The aim is a band gap of 0.207 eV for CsKY2Cd2N4 (I-42m), within 0.008 eV. The biaxial strain in the (001) plane required is searched for with WC in SIESTA 5.4.2. Relaxation of the structures had been carried out beforehand with PBEsol. No settings other than -1.6, -0.8, 0, +0.8 and +1.6 % were considered in the runs.

At +0.8 %, the first run yields 0.240 eV.

Too high a value is obtained, so a second run is made at +1.6 % to establish the direction. The result is 0.205 eV.

With this, the tolerance is satisfied. In total, two runs were made.